The density of TaNbN2 (P-6m2) is to be brought to 11.903 g/cm³, within 0.020 g/cm³, by choosing the pressure. PET-MAD-S 1.6 calculations in UPET are used. The possible settings are 0, 3, 6 and 12 GPa. Values between them were not calculated.

The first run is made at 0 GPa. The result is 11.787 g/cm³.

The result so far was too low. Since pressure raises the density, the next run used 3 GPa. It gave 11.916 g/cm³.

The result lies within the tolerance. No further runs were needed.

Interpolating between the runs, exactly 11.903 g/cm³ corresponds to about 2.70 GPa.